### Finding a crystal with the right elastic constant C12 among crystals of space group R3m

Among 11 crystals of space group R3m, we are looking for one with an elastic constant C12 of 53.0 GPa, within 3.0 GPa. We compute the elastic constant C12 for one crystal after another, using GFN1-xTB in tblite. We start from what earlier calculations tell us about the volume per atom of each candidate:

| candidate | volume per atom (Å³) |
|---|---|
| In5AsP4 | 26.863 |
| TiSi3C4 | 11.283 |
| AlB3P2N2 | 10.486 |
| GaB4N5 | 6.978 |
| B4AsP3 | 12.236 |
| B4P3N | 10.487 |
| Al5B2As5P2 | 19.107 |
| Si2Ge7Sn | 24.555 |
| Al4SbAsP2 | 22.184 |
| Si2Ge2Sn | 24.672 |
| In7As5P2 | 27.599 |

Earlier results for crystals of space group R3m show that those with a larger volume per atom mostly have a lower elastic constant C12, and we use this to guide the choice. Our first choice is Al4SbAsP2, and we get 60.2 GPa. Too high. Si2Ge2Sn, whose volume per atom is 24.672 Å³, is larger in volume per atom and gives 51.8 GPa. This result is close enough to 53.0 GPa, which makes it the crystal we were after.